Search log for MoTeO6 (single layer): which biaxial strain in its plane gives a film height of 6.300 Å, with a tolerance of 0.020 Å? Each point is a CHGNet 0.3.0 calculation in the chgnet package. Runs can be done at 0, +1.5, +3 and +4.5 % only.

At 0 %, the first calculation returns 6.606 Å. With the starting run at the edge of the range and its value too high, all remaining candidates lie on one side. Result for +1.5 %: 6.462 Å. Fitting a straight line to the last pair of runs points to about +3.2 %. At +3 %, the nearest setting on offer, the result is 6.365 Å. Drawing a straight line through the two latest results puts the target at about +4.0 %, so +4.5 % is used as the nearest available setting. Result: 6.287 Å. Close enough to 6.300 Å. Done after four runs.